## Strain along [110] under uniaxial stress as a control on the band gap of NaLaTi2O6 (P4/mmm)

This section traces a search for the strain along [110] under uniaxial stress at which the band gap of NaLaTi2O6 (P4/mmm) equals 1.840 eV, within 0.004 eV, based on AM05 calculations performed in SIESTA. The crystal structures entering these calculations had been relaxed with r2SCAN in a prior step. No settings other than -1.6, -0.8, 0, +0.8 and +1.6 % were considered in the runs.

The first run, at -1.6 %, gives 1.931 eV. Starting from an end setting, the search obtained a value above the target, so only settings on the opposite side remain under consideration. Of these, 0 % is taken next and gives 1.914 eV.

The direction was correct, though the step was not large enough. At +0.8 %, further on, the value is 1.879 eV. A linear estimate from the last two results places the target near +1.69 %. We therefore run at +1.6 %, the closest available setting, and obtain 1.842 eV. With the result now inside the tolerance, the search ends. It required four runs in all.